Volume per atom of Mg3TeSe2 (P3m1) tuned by biaxial strain in the (0001) plane

Aim of this series: the biaxial strain in the (0001) plane giving Mg3TeSe2 (P3m1) a volume per atom of 27.968 Å³ within 0.040 Å³, found from runs with PBEsol in VASP 6.6.1. The runs were limited to -1.5, -0.75, 0, +0.75 and +1.5 %. No other settings were possible.

First run at 0 %: 28.399 Å³. So far the result was too high. It is known that stretching a crystal usually gives it more volume. On that basis -1.5 % was chosen next. It gave 27.961 Å³. This result was close enough to the target of 27.968 Å³, within the tolerance, and the search was finished. For exactly 27.968 Å³, interpolation between the runs gave a setting of about -1.476 %.